**CoNi2Pd3Si3 (I-4m2): finding the pressure that gives a chosen lattice parameter a**

The task is to find the pressure that gives CoNi2Pd3Si3 (I-4m2) a lattice parameter a of 3.9056 Å, to within 0.0040 Å. The lattice parameter a is calculated with r2SCAN in VASP. Calculations can be run only at the settings 0, 3, 6 and 12 GPa.

We begin at 0 GPa. The result is 3.9259 Å. The value so far is too high. It is known that pressure usually shortens the lattice parameters. The next setting is therefore 3 GPa, on the side this points to. It gives 3.9041 Å.

The tolerance is satisfied. The search therefore ends. The exact target of 3.9056 Å would lie at roughly 2.79 GPa, by interpolation between the runs.